This entry tracks a search over strain along [111] under uniaxial stress for Ba2ZrPbO6 (Fm-3m). The target is a transverse strain of 0.26 % within 0.03 %, and each run uses r2SCAN in the unnamed plane-wave code. Of all possible settings, only -1, -0.5, +0.5 and +1 % can be used in a run.

At +1 %, the first calculation returns -0.27 %.

Current result is too low, and a crystal that is stretched in one direction usually shrinks across it. That points to +0.5 %, which comes out at -0.14 %.

The target should fall at about -1.04 %, going by a straight line through the last two runs. -1 % is the nearest available choice and gives 0.27 %.

This meets the tolerance. Search finished.